Take W3MoTe4Se4 (Pm). Which biaxial strain in the (001) plane gives it a volume per atom of 23.72 Å³, to within 0.06 Å³? We'll find out by running rev-vdW-DF2 in VASP. The choices are -3, -1.5, 0, +1.5 and +3 %. Those are the only settings we can run.

At 0 %, the result is 24.10 Å³. That's our starting point.
Our value is too high. Because stretching a crystal usually gives it more volume, the next step is -3 %. It gives 23.38 Å³.
Put a straight line through those two points. The target sits at roughly -1.6 %. We run -1.5 %, the nearest setting, and get 23.75 Å³.
Close enough to 23.72 Å³. We can stop.